## Search among crystals that contain nitrogen for a target minimum direct gap

The task is to find, among 11 crystals that contain nitrogen, one with a minimum direct gap of 0.74 eV within 0.07 eV. The minimum direct gap is calculated with LDA in SIESTA, candidate by candidate. The structures used here had been relaxed with PBE. The candidates and their known mean atomic masses are listed below.

| candidate | structure | mean atomic mass (u) |
|---|---|---|
| Al2GaInN4 | Pm | 37 |
| AlIn5N6 | Cm | 57 |
| GaAlN2 | R3m | 31 |
| GaInN2 | Pmn2_1 | 53 |
| Y3GaN4 | R-3m | 49 |
| Ti2Si2SN4O | Cm | 26 |
| Y2ScInN4 | I4/mmm | 49 |
| Al2GaInN4 | Cm | 37 |
| Al2InN3 | P3m1 | 35 |
| Sc3InN4 | P4/mmm | 38 |
| ScAlIn2N4 | P4mm | 45 |

In earlier results for crystals that contain nitrogen, the minimum direct gap is mostly smaller where the mean atomic mass is higher. This is used to pick candidates.

Starting with Y2ScInN4, we obtain a minimum direct gap of 0.36 eV.

This is too low, so next is a crystal with a lower mean atomic mass: ScAlIn2N4, with 45 u. It gives 0.69 eV.

This crystal fits the target within tolerance, so the search stops here.